SevenNet-l3i5 calculations in SevenNet 0.13.0 are used to find the biaxial strain in the (001) plane at which the strain normal to the plane of TiTa2Nb2N5 (C2/m) equals 0.5 % to within 0.1 %. Runs are available at -1, -0.5, +0.5 and +1 % and at no other settings.

The first run, at +1 %, gives -1.1 %. The value obtained so far is too low. Since a crystal that is stretched in a plane usually gets thinner across it, the next run uses +0.5 %, which gives -0.6 %. At -0.5 %, the available setting closest to the linear estimate of -0.60 % from the last two runs, the result is 0.5 %. This is within the tolerance, so the search is complete.